At which biaxial strain in the (100) plane does the volume per atom of Co3NiSi8 (C2/m) reach 13.2 Å³, within 0.1 Å³? I answer this with PBE calculations in CP2K. Runs are available at -1.5, 0, +1.5 and +3 % and at no other settings.

At 0 %, the result is 12.9 Å³.

My current result is too low, and stretching a crystal usually gives it more volume. I therefore chose +1.5 % and obtained 13.2 Å³.

That is within the tolerance, so the search ends here.